Substitution energy across point defects in crystals that contain gallium: search for a target value

This search looks through 12 point defects in crystals that contain gallium for a substitution energy of 7.334 eV, within 0.300 eV. I ran r2SCAN calculations in the unnamed plane-wave code for one candidate after another. The table below gives the change in volume per atom of each candidate, taken from earlier calculations.

| candidate | crystal structure | defect | change in volume (%) |
|---|---|---|---|
| GaN | wurtzite | Te-doped, cell of 36 atoms | 3.3 |
| MnGaCo2 | Heusler | Ni-doped, cell of 32 atoms | 0.3 |
| Ti3Ga | P6_3/mmc | Al-doped, cell of 24 atoms | 0.4 |
| Ga2Te3 | I4_1md | Si-doped, cell of 30 atoms | -0.4 |
| GaSb | zinc blende | Na-doped, cell of 32 atoms | 1.8 |
| Sc2GaIn2N5 | Cm | C-doped, cell of 30 atoms | 0.9 |
| AlGa2In5Sb8 | Amm2 | Mg-doped, cell of 32 atoms | 0.8 |
| ScAlGaInO6 | R3 | Pb-doped, cell of 40 atoms | 1.4 |
| Sc2AlGaO6 | R3 | Si-doped, cell of 40 atoms | -1.0 |
| Al2GaInN4 | Cm | Mg-doped, cell of 32 atoms | 1.3 |
| Ga2Ag2Te3S | C2 | P-doped, cell of 32 atoms | -2.5 |
| Ti10Ga6C | P-31m | Zn-doped, cell of 51 atoms | 0.0 |

Among point defects in crystals that contain gallium, earlier results indicate that a larger change in volume per atom usually comes with a higher substitution energy. This tells me which candidate to try.

I started with Si-doped Sc2AlGaO6 and obtained 0.641 eV. The result is below the target. Next came Te-doped GaN, with a larger change in volume per atom of 3.3 %, which gave 7.187 eV. That matches the target of 7.334 eV within the tolerance, so this is the crystal I was after.